## Screening crystals of three elements by maximum zone-centre phonon frequency without LO shift

Using r2SCAN in the unnamed plane-wave code, I calculated the maximum zone-centre phonon frequency without LO shift for one candidate at a time, to find which of 13 crystals of three elements reaches 637.2 cm⁻¹ within 30.0 cm⁻¹. The known values of mean atomic mass for the candidates are these:

<table>
<tr><th>candidate</th><th>mean atomic mass (u)</th></tr>
<tr><td>HfVN2 (P-6m2)</td><td>64</td></tr>
<tr><td>NiAuO2 (R-3m)</td><td>72</td></tr>
<tr><td>Hg6SeS5 (P3m1)</td><td>120</td></tr>
<tr><td>Cu3AsS4 (P-43m)</td><td>49</td></tr>
<tr><td>TiAlAg2 (P4/mmm)</td><td>73</td></tr>
<tr><td>Zn2CdSe3 (P3m1)</td><td>80</td></tr>
<tr><td>Ge2N2O (Cmc2_1)</td><td>38</td></tr>
<tr><td>MgSeO4 (Cmcm)</td><td>28</td></tr>
<tr><td>Nb4Se3S (P-6m2)</td><td>80</td></tr>
<tr><td>Ca2Nb2O7 (C2/m)</td><td>34</td></tr>
<tr><td>Al3Sb2P (Imm2)</td><td>59</td></tr>
<tr><td>SiGe3C2 (P6_3/mmc)</td><td>45</td></tr>
<tr><td>LaBiO4 (C2/c)</td><td>69</td></tr>
</table>

For crystals of three elements, earlier results indicate that the maximum zone-centre phonon frequency without LO shift is mostly lower where the mean atomic mass is higher. The choice of candidates followed this. Starting with NiAuO2, I obtained a maximum zone-centre phonon frequency without LO shift of 593.8 cm⁻¹. The result being too low, the next candidate was HfVN2, which has a lower mean atomic mass (64 u). It gave 656.0 cm⁻¹. This is the crystal I was looking for, so the search ends here.